Using PBE in CP2K, we calculate the formation energy of 8 crystals that contain carbon in sequence until one reaches -0.732 eV/atom within 0.030 eV/atom. Previous calculations provide the following values of volume per atom for the candidates:

```
candidate	structure	volume per atom (Å³)
NbSi2C3	Imm2	11.68
YB2C2	P4/mbm	10.24
Na2PtC2	P-3m1	19.22
TaVCN	P3m1	10.10
YTaC2	R-3m	13.15
Si4SnC5	I-4m2	11.55
SiPbC2	I-42d	14.19
HfSi5Ge3C3	P3m1	15.34
```

Earlier results for crystals that contain carbon show that a larger volume per atom mostly goes with a higher formation energy, which guides the choice of candidates. We start with NbSi2C3, which gives 0.096 eV/atom. Too high: the next candidate needs a smaller volume per atom. TaVCN, at 10.10 Å³, yields -0.712 eV/atom. This is the crystal sought, and the search ends after two runs.